The target is a volume per atom of 14.229 Å³ for Ta3SbO10 (Pm), within 0.010 Å³, and the setting to be found is the strain along [010] under uniaxial stress. All runs use PBE in VASP 6.6.1. Only the settings 0, +0.75, +1.5 and +2.25 % can be used for the calculations.

A first run at 0 % gives 14.133 Å³. The value so far is too low. Since stretching a crystal usually gives it more volume, the next run moves to +0.75 %, which gives 14.227 Å³. The value falls within the tolerance of the target, which completes the search in two runs.